Among 11 crystals that contain gallium, I look for one with a minimum direct gap of 0.964 eV, within 0.070 eV, calculating one candidate at a time with PBE in VASP.

From earlier calculations, the candidates have the following values of volume per atom.

```
candidate,volume per atom (Å³)
AlGaBi2O6 (R-3),11.80
Ga4SnO8 (C2/m),12.08
Ga2CdO4 (spinel),11.98
Al4GaIn2P7 (Imm2),22.29
Ga3In2P5 (I-4m2),22.99
Al3Ga2InAs6 (P31m),24.51
Al3GaSb4 (R3m),30.20
Al6Ga2P7N (Cm),19.31
Ga2O3 (Ia-3),10.43
Ga2PN (P-4m2),15.97
Sc2AlGa3N6 (P2/m),10.22
```

The choice follows a trend from earlier results for crystals that contain gallium: a larger volume per atom mostly comes with a smaller minimum direct gap.

1. Al3GaSb4 goes first, at 0.469 eV.
2. The result falls short, so a crystal with a smaller volume per atom comes next. For Al3Ga2InAs6 (24.51 Å³) I get 0.629 eV.
3. A linear estimate places the target at a volume per atom near 12.60 Å³. Among the remaining crystals, Ga4SnO8 with 12.08 Å³ is closest. It gives 1.889 eV.
4. From the last two results, a straight line gives about 21.21 Å³ for the volume per atom. I take Al4GaIn2P7 (22.29 Å³), the nearest candidate left, and get 1.380 eV.
5. Too high, so I move to a larger volume per atom. Ga3In2P5 has 22.99 Å³ and comes out at 0.916 eV.

This lies within the tolerance, so the search ends with this crystal after five runs.